Which share of Zr replaced by In brings the longitudinal speed of sound of ZrN (rock salt) to 8.06 km/s, give or take 0.10 km/s? Runs with PBEsol in Quantum ESPRESSO settle it. The available runs cover 0, 25, 50 and 100 % and nothing in between.

The search opens at 25 %, where the result is 7.06 km/s. This falls short of the target, but with only one result the direction is unclear. A second run at 0 % gives 8.10 km/s. This lies close enough to the target to end the search.